Exercise: searching films that contain oxygen for a wanted electron affinity

Exercise: which of 10 films that contain oxygen has an electron affinity of 3.238 eV, within 0.100 eV? The electron affinity is calculated with PBEsol in the unnamed plane-wave code, one candidate at a time. We already know the band gap of every candidate from earlier calculations. The values are as follows.

```
candidate        crystal structure    film  band gap (eV)
Na3VO4(100)                  I-42m   7.5 Å           2.19
Cd2Ag3BiO6(010)               C2/m   5.1 Å           0.15
CaSnO3(11-20)                  R-3   8.3 Å           2.15
HfSnO4(100)                   Cmmm  13.6 Å           1.50
Nb2Cu3O8(010)                  P-1   4.8 Å           0.32
Ag2O(111)                    Pn-3m   8.1 Å           0.57
BeO(101)                  P4_2/mnm   9.3 Å           5.57
In2O3(11-20)                  R-3c   8.3 Å           0.72
BaMoO4(001)                 I4_1/a  12.6 Å           3.92
GeO2(001)                 P4_12_12  10.8 Å           2.14
```

Among films that contain oxygen, a larger band gap mostly goes with a smaller electron affinity. This is known from earlier results, and it guides our choice. The first candidate is GeO2(001). Its electron affinity comes out as 5.925 eV. The result lies above the target. So we turn to BeO(101), which has a larger band gap of 5.57 eV. Its value is 1.675 eV. The last two results define a straight line. On it, the target falls at a band gap of about 4.31 eV. BaMoO4(001) comes closest, with 3.92 eV, and gives 2.982 eV. The result lies below the target. So we turn to Na3VO4(100), which has a smaller band gap of 2.19 eV. Its value is 3.346 eV. After four runs, the search ends without a match for 3.238 eV. The band gap we need lies between 2.19 eV and 3.92 eV. This follows from the results and the rule that guided the search. No untried candidate lies in that window. The closest value we found was 3.346 eV, for Na3VO4(100).